At which pressure does the minimum direct gap of Si2GeO6 (C222) reach 7.15 eV, within 0.01 eV? To answer this, we ran PBE0 calculations in VASP 6.6.1. For the structures, we relied on a prior relaxation with PBEsol. The available runs cover 0, 3, 6 and 9 GPa, and nothing in between or beyond.

We start at 9 GPa, which gives 7.32 eV. An extreme setting was tried first. The value there is too high. Only one direction is left open. Setting 6 GPa is run next. It yields 7.31 eV. Right direction, too small a step. A run further along, at 0 GPa, comes out at 7.15 eV. That counts as a match for the target, and the search ends here after three runs.